At which strain along [001] under uniaxial stress does the density of La4BiSb3 (Pm-3m) reach 6.87 g/cm³, within 0.01 g/cm³? We answer this with PBE+D3(BJ) calculations in CP2K. Keep in mind that runs can be done at -2.25, -1.5, -0.75 and 0 % and nowhere in between.

The search begins at 0 %, which gives 6.83 g/cm³. Because stretching a crystal usually lowers its density, a value that is too low points to -1.5 %. That run gives 6.91 g/cm³. A straight line through the last two runs reaches the target at about -0.75 %. The nearest available setting is -0.75 %, which gives 6.87 g/cm³. This meets the target within the tolerance, and the search ends.